## Lattice parameter b of PtWSe4 (P2/m) as a function of pressure

Calculations with optB88-vdW, carried out in CP2K 2026.2, are used to find the pressure that brings the lattice parameter b of PtWSe4 (P2/m) to 3.591 Å, within 0.001 Å. Of all possible settings, only 0, 0.5, 1 and 1.5 GPa are covered by calculations.

A first calculation at 0 GPa returns 3.598 Å. The value so far is too high. Since pressure usually shortens the lattice parameters, the next setting is 1 GPa, on the side this points to. It gives 3.585 Å. The last two runs, joined by a straight line, point to roughly 0.54 GPa. 0.5 GPa is the closest setting available and yields 3.591 Å. The search is complete after three runs, since the result lies within the tolerance.